Which strain along [0001] under uniaxial stress gives AlAgO2 (R-3m) a volume per atom of 11.19 Å³, within 0.01 Å³? To find out, we ran PET-OMat-S calculations in UPET at several settings. The calculations are restricted to the following settings: -3.6, -2.4, -1.2 and 0 %.

Starting at 0 %, we obtain 11.36 Å³.

With the value too high, the choice of the next setting follows from the fact that stretching a crystal usually gives it more volume. Accordingly, −1.2 % is tried next, and it yields 11.27 Å³.

Drawing a straight line through the two most recent points gives roughly −2.3 % for the target. The closest setting we can use is −2.4 %, and it yields 11.19 Å³.

This is within the tolerance, and the search ends with three runs in total.

The runs are gathered below in the order they were performed.

```
strain (%)  volume per atom (Å³)
0                          11.36
−1.2                       11.27
−2.4                       11.19
```